Finding the pressure that sets the density of Al2GaSb2As (Imm2)

The target is a density of 4.628 g/cm³ for Al2GaSb2As (Imm2), with a tolerance of 0.020 g/cm³. The pressure is varied, and each setting is calculated with PET-OMat-S in UPET 0.3.1. Only the values 0, 1.5, 3, 4.5 and 6 GPa can be sampled in the calculations.

The starting point is 0 GPa. It gives 4.381 g/cm³. The value so far is too low. We know that pressure raises the density. The next run therefore used 1.5 GPa. It gave 4.503 g/cm³. From a straight line through the last two points, the target lies at about 3.0 GPa. The run at 3 GPa gives 4.615 g/cm³. This value is close enough to the target. The search is complete after three runs.